The question is at which biaxial strain in the (001) plane the density of Y2Ru2O7 (Fd-3m) reaches 6.37 g/cm³, within 0.01 g/cm³. This can be answered with calculations using r2SCAN in VASP 6.6.1. Only the following settings can be run: -3, -2, -1 and 0 %.

At -1 % the result is 6.30 g/cm³.

Here it helps to recall that stretching a crystal usually lowers its density. The value is currently too low, so the next run uses -2 % and gives 6.37 g/cm³. This result is close enough to 6.37 g/cm³, and the search ends after two runs.